### Searching films that contain barium for a crystal with the wanted density of states near the Fermi level

Which of 10 films that contain barium has a density of states near the Fermi level of 1.000 states/eV per atom, to within 0.030 states/eV per atom? I answer it with PBEsol in VASP, one candidate after another. Earlier calculations give the mean nearest-neighbour distance for each candidate, listed below.

| candidate | crystal structure | film | mean nearest-neighbour distance (Å) |
|---|---|---|---|
| BaPtSb(11-20) | P-6m2 | 11.3 Å | 2.8601 |
| Ba2Bi3(010) | Immm | 7.8 Å | 3.2882 |
| Ba3Pt2Si3Ge(001) | – | 10 Å, Ge at the surface | 2.6343 |
| Ba2Si3Ge(010) | Imm2 | 7.1 Å | 2.6674 |
| RaBa2(110) | – | 11 Å, Ba at the surface | 4.2632 |
| BaCu2BiAs(101) | – | 8 Å, Bi at the surface | 2.6171 |
| BaCu2As2(101) | I4/mmm | 7.9 Å | 2.5435 |
| BaNiS2(100) | P4/nmm | 4.3 Å | 2.3842 |
| BaRu2SbAs(101) | – | 8 Å, Sb at the surface | 2.6100 |
| CsRb3Ba2(010) | – | 13 Å, Ba at the surface | 4.6897 |

For films that contain barium, earlier results show the mean nearest-neighbour distance and the density of states near the Fermi level mostly rising together. I use this to pick the next candidate.

The first candidate is Ba3Pt2Si3Ge(001), with a density of states near the Fermi level of 0.502 states/eV per atom.

The result falls short, so a crystal with a larger mean nearest-neighbour distance comes next. For Ba2Bi3(010) (3.2882 Å) I get 1.016 states/eV per atom.

This lies within the tolerance, so the search ends with this crystal after two runs.